Locating a required volume per atom among crystals of space group P3_121

Exercise: which of 10 crystals of space group P3_121 has a volume per atom of 21.66 Å³, within 0.70 Å³? The volume per atom is calculated with r2SCAN in VASP, one candidate at a time. The candidates, with their known mean atomic mass:

```
candidate  mean atomic mass (u)
CO2                          15
SiSe2                        62
BeBr2                        56
BNO4                         15
HfO2                         70
GaPO4                        27
S                            32
AlAsO4                       28
AlNO4                        17
SnO2                         50
```

Guide: in earlier results for crystals of space group P3_121, the volume per atom is mostly larger where the mean atomic mass is higher. The search begins with SnO2, giving 16.62 Å³. The result is below the target, so we move to a higher mean atomic mass and take SiSe2, at 62 u. Result: 25.71 Å³. By a straight line through the last two points, the target needs a mean atomic mass near 57 u. BeBr2, with 56 u, is closest among the rest and yields 25.67 Å³. After three runs, the search for 21.66 Å³ stops without a match. The results and the search rule require a mean atomic mass between 50 u and 56 u, and none of the remaining candidates lies in that interval. The nearest value found was 25.67 Å³, for BeBr2.